Finding the pressure that gives HfSn3Se8 (Pm-3m) a desired volume per atom

We ask at which pressure the volume per atom of HfSn3Se8 (Pm-3m) reaches 22.40 Å³, within 0.10 Å³, and answer this with PBEsol calculations in VASP 6.6.1. Runs are available at 0, 2, 4 and 8 GPa and at no other settings.

Our first calculation was done at 0 GPa. It yields 24.91 Å³.
The value so far is too high. Since pressure lowers the volume per atom, the next run moved to 4 GPa, which gave 23.47 Å³.
The linear estimate based on the last two runs is about 7.0 GPa. Running at 8 GPa, the nearest setting on offer, gives 22.40 Å³.
This is within the tolerance of the target value, so the search ends here after three runs.